**The mean nearest-neighbour distance of crystals of four elements and the search for a wanted value**

The task is to find one of 11 crystals of four elements whose mean nearest-neighbour distance is 2.65 Å, within 0.03 Å. The mean nearest-neighbour distance is obtained from calculations with PBE in GPAW, made for a single candidate at a time. The mean atomic mass is already known for every candidate and is listed in the table below.

| candidate | mean atomic mass (u) |
|---|---|
| Zr2HfSiS8 (P-4m2) | 53.79 |
| GaFe2Ag4Si (R-3m) | 80.12 |
| TaSn2BiO6 (Fm-3m) | 72.33 |
| PdPtSbAs (P3m1) | 124.55 |
| Si4GePbN8 (I-4) | 36.02 |
| Sr2NbRuO6 (P4/mmm) | 46.52 |
| Sr2AgCBr (P4/mmm) | 75.01 |
| Sr2CuTeO2 (P4/mmm) | 66.40 |
| TiCo2MoSi2 (Pmn2_1) | 52.98 |
| ZnCu3Se3S (Pm) | 65.62 |
| VAlCd4O8 (P2/m) | 46.83 |

In earlier results for crystals of four elements, the mean atomic mass and the mean nearest-neighbour distance have mostly risen together, so that a higher mean atomic mass points to a larger mean nearest-neighbour distance. This serves as a guide for the search. The first candidate is ZnCu3Se3S, whose mean nearest-neighbour distance comes out as 2.34 Å. As the last result is too low, we move to GaFe2Ag4Si, whose mean atomic mass is higher at 80.12 u, and obtain 2.72 Å. Joining the last two results by a straight line suggests a mean atomic mass of about 77.45 u for the target. Among the crystals not yet calculated, Sr2AgCBr, with 75.01 u, lies nearest, and its result is 2.64 Å. The value lies within the tolerance, so this is the crystal the search was meant to find.